Targeting a given Debye temperature within crystals of space group Pmmm

The search covers 11 crystals of space group Pmmm, with the aim of finding a Debye temperature of 776.88 K (tolerance 10.00 K). Candidates were calculated one after another with MACE-MPA-0 in MACE.

The volume per atom of each candidate, taken from earlier calculations, is listed below.

```json
[
  {"candidate": "Zr2TiNbN4", "volume per atom (Å³)": 11.4},
  {"candidate": "MnFeNiCu", "volume per atom (Å³)": 12.0},
  {"candidate": "Mn2GaPt", "volume per atom (Å³)": 14.3},
  {"candidate": "NbVSi2", "volume per atom (Å³)": 14.5},
  {"candidate": "FeNi2Pt", "volume per atom (Å³)": 12.6},
  {"candidate": "ReW6Mo", "volume per atom (Å³)": 16.1},
  {"candidate": "FeNiPdIr", "volume per atom (Å³)": 13.4},
  {"candidate": "Re3MoO12", "volume per atom (Å³)": 13.8},
  {"candidate": "NiCuPd4Sn2", "volume per atom (Å³)": 15.7},
  {"candidate": "HfTi3C2N2", "volume per atom (Å³)": 10.5},
  {"candidate": "ScNbGa2", "volume per atom (Å³)": 17.3}
]
```

Within crystals of space group Pmmm, earlier results link a larger volume per atom to a lower Debye temperature in most cases. The candidates were chosen on this basis. Starting with NbVSi2, the Debye temperature comes out as 480.70 K. This is below the target, so a crystal with a smaller volume per atom was chosen next: HfTi3C2N2, whose volume per atom is 10.5 Å³. It gives 781.29 K. The result matches the target of 776.88 K within the tolerance, so this is the crystal sought.